# Finding the biaxial strain in the (0001) plane that gives Ti2CS (P6_3/mmc) a chosen in-plane stress

At which biaxial strain in the (0001) plane does the in-plane stress of Ti2CS (P6_3/mmc) reach −8.81 GPa within 0.80 GPa? Determined by calculations with r2SCAN in the unnamed plane-wave code. Only the settings -2, -1, +1 and +2 % are available for runs.

At −1 % the value is −4.08 GPa.

The result is too high, and more stretching needs more tensile stress. The search therefore continues with −2 %, giving −8.44 GPa.

The search is complete after two runs, as this result lies within tolerance.